**Crystals of space group P-3m1: search for a set maximum zone-centre phonon frequency without LO shift**

The target was a maximum zone-centre phonon frequency without LO shift of 312 cm⁻¹, within 20 cm⁻¹, among 12 crystals of space group P-3m1. Each candidate was calculated separately with PBEsol in VASP 6.6.1. Before the search, the bulk modulus of each candidate was known from earlier calculations. The values were these.

| candidate | bulk modulus (GPa) |
|---|---|
| Mg3Sb2 | 45 |
| LuScO3 | 176 |
| GaIn2Cu3O6 | 141 |
| K2GeF6 | 30 |
| Hf2TeN2 | 153 |
| Cs3As2Cl9 | 14 |
| TiAl2Ru3 | 226 |
| HfNbC2 | 258 |
| CaMg2As2 | 53 |
| K2AgBr3 | 24 |
| Hf2TiSi3 | 123 |
| CaBe2As2 | 75 |

Earlier results for crystals of space group P-3m1 had shown that those with a higher bulk modulus mostly had a higher maximum zone-centre phonon frequency without LO shift. This guided the choice of candidates.

Hf2TeN2 was calculated first and gave 574 cm⁻¹. The value lay above the target. K2GeF6, with a lower bulk modulus of 30 GPa, was calculated next and gave 582 cm⁻¹. With K2GeF6, the result went the wrong way despite the rule of thumb, which showed that the bulk modulus alone did not settle the matter. The search was continued. Since the value was above the target, the search moved to a lower bulk modulus with Cs3As2Cl9, at 14 GPa, which gave 318 cm⁻¹. This crystal met the tolerance, and the search stopped after three runs.